### Finding the pressure that gives Co3RuSi8 (R-3m) a target lattice parameter a

The question here is which pressure brings the lattice parameter a of Co3RuSi8 (R-3m) to 3.724 Å within 0.004 Å, and we address it with SevenNet-0 in SevenNet. Only the settings 0, 2, 4, 6 and 8 GPa were available for the calculations, and any answer must be drawn from them.

The search opens with a run at 0 GPa, which gives 3.747 Å.

The value so far was too high. Because pressure usually shortens the lattice parameters, the next run used 2 GPa, which gave 3.725 Å. The value is therefore acceptable, and the search concludes after two runs in total.